Using GLLB-SC in GPAW, the biaxial strain in the (0001) plane is varied until the band gap of GaInP2 (P3m1) lies within 0.040 eV of 1.353 eV. Structures used here come from an earlier relaxation with HSE06. Only the settings -3, -1.5, 0, +1.5 and +3 % were available for the runs.

Starting at 0 %, the calculation gives 1.157 eV.

This is too low, and one run does not show which way to go, so a second run is made at -3 %. It gives 1.472 eV.

Linear estimation from the last two runs gives about -1.9 %. At -1.5 %, the closest setting available, the result is 1.341 eV.

That result lies close enough to 1.353 eV, so no further run is needed.